This search covers 10 crystals that contain germanium and targets a volume per atom of 15.627 Å³ within 0.300 Å³. The volume per atom is calculated for each candidate in turn, with LDA in VASP.

We list the known mean atomic mass for each candidate here.

| candidate | structure | mean atomic mass (u) |
|---|---|---|
| Mo2SiGe | Cmmm | 73 |
| SiGe | Imm2 | 50 |
| SrRhGe3 | I4mm | 82 |
| Zr2GeSnO8 | Immm | 42 |
| SiGePb2O6 | Cm | 61 |
| Ti2V2SiGe | P4mm | 50 |
| GeF2 | fluorite | 37 |
| PdWGe | P-62m | 121 |
| Ge3Sn | P3m1 | 84 |
| Nb2GeC | P3m1 | 68 |

In earlier results for crystals that contain germanium, candidates with a higher mean atomic mass were mostly those with a larger volume per atom. This informs which one we try next.

1. Our first calculation, for GeF2, yields 12.967 Å³.
2. The value is too low, and SiGePb2O6, having a higher mean atomic mass of 61 u, is therefore examined. It gives 13.953 Å³.
3. Since the value falls short, we try Mo2SiGe, whose mean atomic mass is higher at 73 u. It gives 14.514 Å³.
4. Fitting a straight line to the last two results gives a mean atomic mass near 97 u. Running Ge3Sn, at 84 u, yields 24.930 Å³.
5. The value is above the target. The next candidate should have a lower mean atomic mass. SrRhGe3 has 82 u, and it gives 19.400 Å³.

The search closes here with no crystal found. Based on the results and the search rule, the wanted crystal should have a mean atomic mass between 73 u and 82 u. No remaining candidate lies there, and the nearest value came from Mo2SiGe, with 14.514 Å³.